Using PBE in GPAW, we calculate the density of states near the Fermi level of 9 crystals that contain tungsten one at a time until one reaches 0.389 states/eV per atom, within 0.020 states/eV per atom. The geometries were taken from an earlier relaxation with r2SCAN, a method different from the one used here. What we know beforehand is the mean atomic mass of every candidate, listed here:

| candidate | structure | mean atomic mass (u) |
|---|---|---|
| HfW | CsCl type | 181 |
| HfWC2 | R-3m | 97 |
| Al2WMo | C2/m | 83 |
| PtRhW6 | P4/mmm | 175 |
| VWO5 | I4mm | 45 |
| AlRhRuW | P4mm | 104 |
| W2MoN3 | P-6m2 | 84 |
| WAs | wurtzite | 129 |
| TaWSiC | Pmm2 | 101 |

Earlier results for crystals that contain tungsten show that those with a higher mean atomic mass mostly have a higher density of states near the Fermi level, and we use this to guide the choice of the next candidate.

We start with AlRhRuW and obtain a density of states near the Fermi level of 0.611 states/eV per atom.

The value is too high. A lower mean atomic mass should help, so we take Al2WMo, whose mean atomic mass is 83 u, and obtain 0.525 states/eV per atom.

On a straight line through the last two points, the target corresponds to a mean atomic mass of about 50 u. We therefore take VWO5, whose mean atomic mass of 45 u is the closest left, and obtain 0.321 states/eV per atom.

After three runs, the search stops without finding the crystal it was meant to find. The rule behind the search and the values obtained so far place the wanted mean atomic mass between 45 u and 83 u, but no remaining candidate has a mean atomic mass in that range. Of the crystals computed, VWO5 came closest, with 0.321 states/eV per atom.